The question is at which shear strain between [110] and [001] the mean nearest-neighbour distance of Mn2ZnAl (P4/mmm) equals 2.611 Å, to within 0.001 Å. It is answered by PET-OMat-S calculations carried out in UPET. Runs are available only at the following settings: 0, +0.75, +1.5 and +2.25 %.

The initial calculation at 0 % yields 2.620 Å. First run: boundary setting, value too high. Consequently only one direction is open. The next run, with +1.5 %, returns 2.602 Å.

A straight line through the last two runs reaches the target at about +0.75 %. The nearest available setting is +0.75 %, which gives 2.611 Å. This value lies within the tolerance around the target of 2.611 Å, so the search stops here.